# Which of the crystals of space group I-4m2 that contain phosphorus has the wanted elastic constant C33: work so far

Among 8 crystals of space group I-4m2 that contain phosphorus, we want one with an elastic constant C33 of 105.9 GPa, accepting a deviation of up to 1.0 GPa. The candidates are run one by one with SevenNet-l3i5 in SevenNet. Earlier calculations already give the formation energy for every candidate. These values are collected here.

```
candidate    formation energy (eV/atom)
Al3P2N                           -0.693
In3AsP2                          -0.230
In3SbP2                          -0.168
In3As2P                          -0.233
Al3As2P                          -0.552
Al5In2P7                         -0.520
Ti4PC                            -0.613
Al3Ga2In2P7                      -0.459
```

Among crystals of space group I-4m2 that contain phosphorus, a higher formation energy has mostly gone together with a lower elastic constant C33 in earlier results. That trend helps decide which candidate to try next.

The first candidate is Al5In2P7, and its elastic constant C33 comes out as 107.7 GPa.

The target lies lower, so we went to a crystal with a higher formation energy: Al3Ga2In2P7, at -0.459 eV/atom, which gives 105.7 GPa.

This crystal is the one we were looking for, so the search stops here.